Mean nearest-neighbour distance of TaSiC2 (P3m1) as a function of biaxial strain in the (0001) plane

Calculations with PBEsol in VASP locate the biaxial strain in the (0001) plane that brings the mean nearest-neighbour distance of TaSiC2 (P3m1) to 1.958 Å, within 0.001 Å. Values exist only at 0, +1, +2 and +3 %, with no intermediate settings.

The search starts at +3 %, with 1.970 Å. The result is too high, and because stretching a crystal usually moves its atoms apart, the correction points toward +2 %. The run there gives 1.967 Å.

A further step, to +1 %, yields 1.962 Å. By a straight line through the two latest runs, the target lies at about +0.2 %, so 0 % is next, giving 1.958 Å. This is within the tolerance of the target, and the search ends.